The question addressed by these PBE calculations in Quantum ESPRESSO is at which pressure the density of LiNbS2 (P6_3/mmc) equals 4.394 g/cm³, within a tolerance of 0.020 g/cm³. Runs can be performed at 0, 2, 4 and 8 GPa, and at no settings in between.

At 8 GPa, the first calculation gives a value of 4.648 g/cm³.

At this point the result is too high. It is known that pressure raises the density. This points the search toward 4 GPa, where the value is 4.477 g/cm³.

From the last two runs, a linear estimate puts the target at about 2.1 GPa. The closest setting available is 2 GPa, and there the result is 4.382 g/cm³.

The result lies within the tolerance, and the search is complete after three runs.